Among 13 crystals that contain iodine, I searched for the one whose band gap is 2.063 eV, with a tolerance of 0.100 eV. I calculated the band gap for each candidate in turn using PBE in FLEUR. All structures were taken from an earlier relaxation with PBE+D3(BJ). Before calculating anything, I listed the known mean atomic mass of every candidate.

\begin{tabular}{lr}
\hline
candidate & mean atomic mass (u) \\
\hline
NbAsI (P3m1) & 98.2 \\
WAsI (P-6m2) & 128.6 \\
AgAuICl (Pmm2) & 116.8 \\
Cs3HI2 (P4/mmm) & 108.9 \\
SbI3 (R-3) & 125.6 \\
TaAsI (P3m1) & 127.6 \\
NbBiI (P3m1) & 142.9 \\
MgZnI4 (P2/m) & 99.5 \\
Sb2I3Cl3 (P31m) & 91.3 \\
CdI2 (P3m1) & 122.1 \\
MgI2 (CdI2 type) & 92.7 \\
BeIBr (Ima2) & 71.9 \\
CuI (P3m1) & 95.2 \\
\hline
\end{tabular}

Since earlier results for crystals that contain iodine show that a higher mean atomic mass mostly means a smaller band gap, I used the mean atomic mass to decide where to look next.

1. The search started with WAsI, whose band gap turned out to be 0.000 eV.
2. Since the result was below the target, I moved to a lower mean atomic mass and tried MgZnI4 (99.5 u), which gave 1.972 eV.

I took this crystal as the answer, having made two runs.